Using PBE in VASP 6.6.1, we search for the share of Te replaced by S that gives ZnTe (zinc blende) a density of 5.25 g/cm³, within 0.07 g/cm³. Only the settings 0, 25, 50, 75 and 100 % were available for the calculations.

Our first run is at 100 %, and it comes out at 4.01 g/cm³.

Our first run used the outermost setting there is, and the value it gave is too low. That leaves just one side to explore, so we move on to 75 %, which yields 4.51 g/cm³.

That moved in the right direction, though not far enough. The next run is further on, at 25 %, with 5.20 g/cm³.

That is close enough to the target of 5.25 g/cm³, and the search stops after three runs.